Which biaxial strain in the (001) plane gives AlAgMo2O8 (P2) the wanted volume per atom

I looked for the biaxial strain in the (001) plane that brings the volume per atom of AlAgMo2O8 (P2) to 11.35 Å³, within 0.03 Å³, using MACE-MPA-0 in MACE and trying one setting after another. I should add that I can only run the calculations at -4.5, -3, -1.5 and 0 % and at nothing in between.

My starting point was -4.5 %, and the result there was 11.16 Å³.

Since the value was too low and stretching a crystal usually gives it more volume, the sensible next step was -3 %. It gave 11.34 Å³.

Since this lies within the tolerance, the search was complete after two runs.